For TaAlCo2 (P4/mmm), I'm looking for the thickness of a film with (110) faces that gives a work function of 4.59 eV ± 0.01 eV, using PBEsol in Quantum ESPRESSO 7.5. The runs are limited to the following settings: 3.9, 5.9, 7.9 and 9.8 Å.

The first calculation, at 9.8 Å, gives 4.65 eV.

The value from the first run is too high, and that run used the end setting of the range. So the only settings worth trying are on the opposite side. With 7.9 Å the result is 4.59 eV. This one is inside the tolerance, and the search ends with two runs.